**Picking a crystal from crystals that contain aluminium by its electronic permittivity**

In this example we had 11 crystals that contain aluminium and wanted to find one with an electronic permittivity of 3.04, within 0.20. We calculated the electronic permittivity with PBEsol in the unnamed code, one candidate at a time. Before starting, we collected the minimum direct gap of every candidate from earlier calculations, as shown in the following table.

| candidate | minimum direct gap (eV) |
|---|---|
| Al3As2P (Cmc2_1) | 1.9 |
| Ba2Al3GaO8 (P3) | 3.9 |
| Al5Ga3N8 (Pm) | 3.2 |
| Sc2AlIn2N5 (Cm) | 1.9 |
| AlCuS2 (R-3m) | 2.0 |
| Al2Ga4AsP5 (Pmm2) | 1.5 |
| Al6AsP5 (P3m1) | 2.1 |
| GaAl3N4 (Pm) | 3.5 |
| Al3As2P (P3m1) | 2.1 |
| AlCuSe2 (R-3m) | 1.7 |
| K2NaAlF6 (Fm-3m) | 7.0 |

We used a trend seen in earlier results for crystals that contain aluminium: those with a larger minimum direct gap mostly had a lower electronic permittivity. This guided which candidate we picked.

As the first candidate we took Al3As2P (Cmc2_1). The result was 9.16.

The last value was too high, so we looked for a larger minimum direct gap. With 7.0 eV, K2NaAlF6 fit, and it gave 2.02.

Too low. We moved to a crystal with a smaller minimum direct gap and chose Ba2Al3GaO8, at 3.9 eV. Its result was 3.16.

This crystal met the target of 3.04 within the tolerance, so we stopped.